Using SevenNet with SevenNet-l3i5, I looked for the share of Bi replaced by Ga at which the mean nearest-neighbour distance of AlBi3O6 (R3) came to 1.92 Å, allowing a deviation of 0.01 Å. I was limited to runs at 0, 33.3, 83.3 and 100 %, so no intermediate settings were tried.

The starting point was 83.3 %, and the run there gave 1.95 Å.

The value was above the target, but a single run gave no direction, so I tried 100 % as well. That gave 1.92 Å. With that run inside the tolerance, the search was complete after two runs.